Calculations (PBE, VASP 6.6.1) are used to find at which volume per atom the band gap of BN (rock salt) equals 1.31 eV, to within 0.08 eV. Only the settings 3.341, 3.749, 4.626, 4.629, 5.214, 5.375, 5.537, 5.698 and 6.305 Å³ are available for calculation.

The search begins at 5.698 Å³, which gives 0.84 eV. Below target. To learn the direction, 6.305 Å³ is tried next: 0.14 eV.

The linear estimate is about 5.290 Å³. Nearest setting: 5.214 Å³. Result: 1.49 eV. By a straight line through the two latest results, the target lies at about 5.359 Å³. The run at 5.375 Å³, nearest to it, gives 1.26 eV. The result lies within the tolerance of the target, so the search was ended after four runs.